### The density of Ga2In2Sb3P (R3m) as a function of biaxial strain in the (0001) plane

To establish the biaxial strain in the (0001) plane that gives Ga2In2Sb3P (R3m) a density of 5.208 g/cm³, within 0.010 g/cm³, a series of PET-OMat-S calculations is run in UPET 0.3.1. Calculations are available only at -1, 0, +1 and +2 %.

Starting at +2 %, the calculation gives 4.979 g/cm³. Because stretching a crystal usually lowers its density, a value that is too low points to 0 % as the next setting. This run gives 5.130 g/cm³.

A linear estimate from the last two runs places the target at about -1.0 %. The run is made at -1 %, the nearest available setting, and gives 5.207 g/cm³. The result meets the target of 5.208 g/cm³ within the tolerance, so the search stops after three runs.